Control of the volume per atom of MgSnN2 (P3m1) by the biaxial strain in the (11-20) plane

Calculations with MACE-MPA-0 in MACE are used to find the biaxial strain in the (11-20) plane that brings the volume per atom of MgSnN2 (P3m1) to 14.233 Å³, within 0.030 Å³. Calculations are available only at the following settings: -1.6, -0.8, 0, +0.8 and +1.6 %.

The search begins at 0 %, with a result of 14.503 Å³.

The value so far is too high. Since stretching a crystal usually gives it more volume, the next run uses −0.8 %, which gives 14.370 Å³.

A linear estimate from the last two runs points to about −1.62 %. The closest setting available is −1.6 %, which gives 14.242 Å³.

The value falls inside the tolerance around the target, 14.233 Å³, and the search ends.